Choosing the biaxial strain in the (0001) plane for a set mean nearest-neighbour distance in VMoN2 (P-6m2)

The task is to find the biaxial strain in the (0001) plane at which VMoN2 (P-6m2) has a mean nearest-neighbour distance of 2.0809 Å, within 0.0006 Å. The calculations use PBEsol in VASP 6.6.1. Runs are possible only at -1.5, -1, -0.5 and 0 %.

A first calculation at 0 % yields 2.0883 Å. So far the value is too high. It is known that stretching a crystal usually moves its atoms apart. This points to -1 % as the next setting. The result is 2.0807 Å.

This is within the tolerance. The search ends. For exactly 2.0809 Å, interpolation between the runs gives about -0.974 %.